Matching a wanted minimum direct gap within crystals that contain hydrogen

We search 11 crystals that contain hydrogen for a minimum direct gap of 4.371 eV, within 0.200 eV, running LDA in Quantum ESPRESSO 7.5 on a single candidate at each step. All calculations use structures relaxed beforehand with r2SCAN+D3(BJ).

The mean atomic mass of each candidate is already known and appears in the table below.

| candidate | structure | mean atomic mass (u) |
|---|---|---|
| H2C7S6 | P-1 | 18.56 |
| PHF2 | P2_12_12_1 | 17.49 |
| PTeH2C8F3 | P-1 | 20.91 |
| H2O | I4_1/amd | 6.00 |
| LiHO | P4/nmm | 7.98 |
| H5C7 | P2_1 | 7.43 |
| H2O | P4_2nm | 6.00 |
| PH2C8OF3 | P-1 | 13.47 |
| PH2C8SF3 | P-1 | 14.54 |
| HC5SIO | P2_1/c | 26.22 |
| ScHO2 | Cmc2_1 | 19.49 |

Earlier results for crystals that contain hydrogen show that those with a higher mean atomic mass mostly have a smaller minimum direct gap. This guides the choice of the next candidate. The first candidate is PHF2, with a minimum direct gap of 2.918 eV. Too low, so we turn to PH2C8OF3, whose mean atomic mass of 13.47 u is lower. It gives 1.526 eV. With PH2C8OF3, the result moves the wrong way despite the rule of thumb. Other factors besides the mean atomic mass matter, and the search goes on. Since the value is too low, the next choice is H2O (I4_1/amd), with a lower mean atomic mass of 6.00 u. The calculation returns 5.668 eV. The last two results suggest, by a linear estimate, a mean atomic mass of about 8.34 u, so the next candidate is LiHO (7.98 u). Its result is 4.172 eV. That identifies the crystal in question, which ends the search after four runs.